This example shows how to search 10 crystals that contain titanium for a mean nearest-neighbour distance of 2.19 Å, to within 0.02 Å, by calculating the mean nearest-neighbour distance of one candidate at a time with PET-MAD-S 1.6 in UPET 0.3.1.

We can make use of the mean atomic mass, which is known for every candidate and given in this table.

| candidate | mean atomic mass (u) |
|---|---|
| YTi2AlN4 (P-42m) | 33.46 |
| TiVC2 (R-3m) | 30.71 |
| Ti2WMoSi4 (Pmm2) | 60.98 |
| TiGe (rock salt) | 60.25 |
| Hf3TiO8 (P4/mmm) | 59.28 |
| TiMoN2 (C2/m) | 42.96 |
| Ti2W3N5 (P-6m2) | 71.73 |
| Ba2TiSnO6 (Amm2) | 53.72 |
| ZrHfTi2N4 (Pmm2) | 52.68 |
| TiSnO4 (I4_1md) | 38.43 |

For crystals that contain titanium, earlier results suggest that the mean nearest-neighbour distance is mostly larger where the mean atomic mass is higher. This is our guide in choosing the next candidate.

We begin with TiSnO4, which gives a mean nearest-neighbour distance of 1.97 Å. That falls short of the target, so we choose a candidate with a higher mean atomic mass, namely ZrHfTi2N4 at 52.68 u. The calculation gives 2.18 Å. This is within the tolerance, so this crystal is the one we were looking for.